Screening crystals that contain arsenic by density

Among 11 crystals that contain arsenic, we search for one whose density is 4.824 g/cm³ within 0.100 g/cm³. The candidates are calculated one by one with PBEsol, using VASP. The table below lists the mean atomic mass of each candidate, which is already known.

```
candidate	mean atomic mass (u)
Nb4AsP3 (Fdd2)	67
GaIn5As5N (P3m1)	86
In2CuAsTe2 (I-4m2)	104
Zn2SnPbSb2As2 (Fmm2)	106
Ga2AsCl (Pmn2_1)	62
In3B3AsN5 (Cm)	43
Al6GaInAs8 (P1)	59
Al2BSb2As (I-4m2)	64
SrAs2O6 (P-31m)	37
Al2Ga3As5 (R3m)	64
LaGaAs (I-4m2)	95
```

Earlier results suggest a useful rule for crystals that contain arsenic: those with a higher mean atomic mass mostly have a higher density. The search followed this rule.

First we calculate Zn2SnPbSb2As2 and obtain 6.159 g/cm³. The result is above the target. We therefore pick Nb4AsP3, whose mean atomic mass is lower at 67 u, and obtain 7.028 g/cm³. Here the result for Nb4AsP3 went against the trend in mean atomic mass, moving away from the target. We take this into account and continue. Since the value is too high, the next choice is SrAs2O6, with a lower mean atomic mass of 37 u. Its result is 4.894 g/cm³. This crystal therefore meets the requirement, which completes the search after three runs.